Among 11 crystals of space group C2 that contain arsenic, we look for one with a mean nearest-neighbour distance of 2.5107 Å, to within 0.0300 Å. Candidates are calculated one after another with PBEsol in VASP. The following table lists the mean atomic mass of the candidates, which is known beforehand.

| candidate | mean atomic mass (u) |
|---|---|
| AlGa2In3As6 | 80.03 |
| In5Sb2AsN2 | 92.06 |
| Al5Sb2AsN2 | 48.14 |
| In5Sb2As3 | 104.24 |
| In5As3P2 | 86.08 |
| Mg2GeSnAs2P2 | 56.47 |
| LiGaAs2O7 | 30.77 |
| Ga5Sb2AsN2 | 69.51 |
| B5Sb2AsN2 | 40.05 |
| Zn2SnPbSb2As2 | 106.25 |
| B3AsO6 | 20.33 |

Among crystals of space group C2 that contain arsenic, a higher mean atomic mass has mostly gone with a larger mean nearest-neighbour distance in earlier results. The search uses this as a guide. For Mg2GeSnAs2P2, the first candidate, the calculated mean nearest-neighbour distance is 2.4386 Å. Too low, so a higher mean atomic mass is chosen: Ga5Sb2AsN2, at 69.51 u. Result: 2.1600 Å. The result for Ga5Sb2AsN2 moved away from the target, against the rule of thumb. The mean atomic mass is therefore not all that counts. The search continues. To raise the result, In5As3P2 is taken next, with a higher mean atomic mass of 86.08 u. It gives 2.5772 Å. Linear estimate: mean atomic mass about 83.44 u. Nearest remaining candidate: AlGa2In3As6, 80.03 u. Result: 2.5117 Å. The result is within the tolerance, so this is the crystal that was looked for.